**Control of the density of states near the Fermi level of WMoSi4 (P4/nmm) by the thickness of a film with (100) faces**

For WMoSi4 (P4/nmm), the thickness of a film with (100) faces is sought at which the density of states near the Fermi level comes to 0.58 states/eV per atom within 0.02 states/eV per atom. The runs use PBE in GPAW. Calculations are available only at the following settings: 4.8, 6.4, 8.1 and 9.7 Å.

Starting at 4.8 Å, the value comes out as 0.87 states/eV per atom. A value that is too high at an extreme setting leaves one direction open. The search moves to 6.4 Å, which gives 0.72 states/eV per atom.

Still short of the target, the next run goes further, to 9.7 Å, and yields 0.50 states/eV per atom. The runs at 6.4 Å and 9.7 Å lie on either side of the target. At 8.1 Å, in between, the value is 0.57 states/eV per atom. The result meets the target of 0.58 states/eV per atom within the tolerance, so no further run is needed. The search took four runs.